### Screening crystals that contain magnesium for a target minimum direct gap

Which of these 14 crystals that contain magnesium has a minimum direct gap of 3.743 eV, within 0.100 eV? The minimum direct gap is calculated with r2SCAN in VASP 6.6.1, one candidate at a time. Earlier calculations have already provided the volume per atom for all candidates. They are:

\begin{tabular}{lr}
\hline
candidate & volume per atom (Å³) \\
\hline
Mg4TiSnO8 (F-43m) & 10.9 \\
Mg3Zn3Al4N8 (C2) & 11.2 \\
LiMgP (half-Heusler) & 17.9 \\
MgZn2Te2Se (P3m1) & 28.1 \\
Mg2Zn5O7 (R3m) & 11.9 \\
SrMgTe2 (R-3m) & 31.7 \\
Mg3Zn2O5 (Immm) & 9.5 \\
MgZnCd4S6 (P3m1) & 24.0 \\
BaMgGe (half-Heusler) & 33.1 \\
YMg2NbO6 (Cc) & 12.9 \\
Mg2CdO3 (I4/mmm) & 10.9 \\
MgZnCd3Te5 (Cm) & 33.5 \\
MgZn2SnO4 (C2/m) & 11.8 \\
MgSe (NiAs type) & 20.5 \\
\hline
\end{tabular}

Among crystals that contain magnesium, a larger volume per atom has mostly gone with a smaller minimum direct gap in earlier results, and the search uses that as a guide. First up is Mg2Zn5O7. Its minimum direct gap comes out at 1.470 eV. Since that is too low, we pick Mg3Zn2O5, whose volume per atom is smaller at 9.5 Å³. Its result is 3.758 eV. This is the crystal the search was after, found after two runs.